We're looking among 13 point defects in crystals that contain nickel for one with a maximum gap near the Fermi level of 0.55 eV, give or take 0.04 eV. Each candidate is calculated with PBE in VASP 6.6.1, one after the other. We can start from what earlier calculations tell us, namely the distance to the site's neighbours of each candidate:

```
candidate	crystal structure	defect	mean distance to neighbours (Å)
AlNi2SbO6	R3	Zn-doped, cell of 40 atoms	2.11
HfTiNi2Sn2	Pmn2_1	Bi-doped, cell of 24 atoms	2.90
MnNiCl4	Cmmm	Li-doped, cell of 24 atoms	2.54
HfNiSi	I-4m2	Al-doped, −0.75% biaxial strain in the (001) plane, cell of 24 atoms	2.53
TiNiSn	I-4m2	12.5% Nb, +0.75% biaxial strain in the (001) plane	2.57
Ti2CdNiO6	R3	Ag-doped, cell of 40 atoms	2.34
NiWO4	P2/c	Cr-doped, cell of 24 atoms	2.00
ScNiSb	half-Heusler	Co-doped, cell of 24 atoms	2.63
NiO	R-3m	Cu-doped, cell of 28 atoms	2.15
Ti2MnNiO6	R3	Cr-doped, cell of 40 atoms	2.02
Ni3TeO6	R3	Fe-doped, cell of 40 atoms	2.09
K2NiAs2	C2/c	Cu-doped, cell of 30 atoms	2.49
K2NiF4	I4/mmm	Mg-doped, cell of 28 atoms	2.01
```

We can lean on what is known for point defects in crystals that contain nickel. There, those with a larger distance to the site's neighbours have mostly shown a smaller maximum gap near the Fermi level, and this guides the choice.

First we calculate Cr-doped NiWO4. The result is 0.62 eV. The value is above the target, so we move to Cr-doped Ti2MnNiO6, with its larger distance to the site's neighbours of 2.02 Å. It gives 0.52 eV. So this crystal is the match, and the search ends after two runs.